I tried to determine the pressure at which KCdCO3F (P-6m2) reaches a lattice parameter a of 5.0113 Å, allowing a deviation of 0.0060 Å. All runs were done with PBEsol in VASP 6.6.1. The settings available to me were 0, 1.5, 3 and 6 GPa, and no others.

At 0 GPa, where I began, the value came out as 5.0463 Å. The value so far was too high. Since pressure usually shortens the lattice parameters, I moved to 3 GPa, which gave 4.9795 Å.

The straight line through the two most recent points meets the target at about 1.6 GPa, so I chose 1.5 GPa as the nearest possible setting. This gave 5.0114 Å. Since this lies within the tolerance, I took it as the final result and stopped.